The target is a lattice parameter b of 13.90 Å for ZrSi3O8 (Fmm2), within 0.09 Å. I varied the share of Si replaced by Sn and calculated each setting with rigid-ion Morse in LAMMPS. At the moment the only settings I can compute are 0, 33.3, 66.7 and 100 %.

I started at 66.7 %. That gives 14.14 Å. This is too high. I needed a second point to see the direction. At 0 % I get 12.91 Å.

The target is bracketed by 0 % and 66.7 %. A run at 33.3 %, between the two, gives 13.91 Å. This one is within the tolerance. The search is finished. For exactly 13.90 Å, interpolation between the runs gives about 33.0 %.